The net spin moment per atom of Fe (bcc) should come to 2.64 μB, within 0.02 μB. I search over the thickness of a film with (111) faces, with revPBE in FLEUR. Structural relaxation was done separately, with PBEsol. Only 4.9, 8.1, 11.3 and 14.6 Å can be computed, so I stay with those.

The first run, at 8.1 Å, gives 2.37 μB.
The value is too low, and one run gives no direction. Second run at 4.9 Å: 2.64 μB.
This is close enough to 2.64 μB. The search ends after two runs.